**Finding a wanted bulk modulus among crystals of space group P6_3/mmc**

The search covers 13 crystals of space group P6_3/mmc, with the goal of a bulk modulus of 75 GPa to within 6 GPa. Candidates are calculated one by one with SevenNet-0 as implemented in SevenNet 0.13.0.

The table below lists the volume per atom of each candidate, taken from earlier calculations.

| candidate | volume per atom (Å³) |
|---|---|
| Ti3Al3C5 | 10.83 |
| Hf2GaC | 16.69 |
| AlAuSe2 | 24.03 |
| LaCrO3 | 14.64 |
| MnNi2Sb | 14.74 |
| Mg4ScAlO7 | 11.62 |
| Zr2InC | 18.58 |
| Zn4AlInO7 | 12.03 |
| AlInS3 | 21.24 |
| TiNi2Sb | 14.95 |
| TaC | 13.16 |
| LaAs | 36.23 |
| Zr2TaC | 17.06 |

Among crystals of space group P6_3/mmc, a larger volume per atom has mostly gone with a lower bulk modulus in earlier results, and the search makes use of this.

The first calculation is made for Zr2TaC and yields 152 GPa. The value exceeds the target. The next choice is AlInS3, which has a larger volume per atom of 21.24 Å³, and the calculation gives 76 GPa. This is close enough to the target of 75 GPa, and the search among the crystals ends here.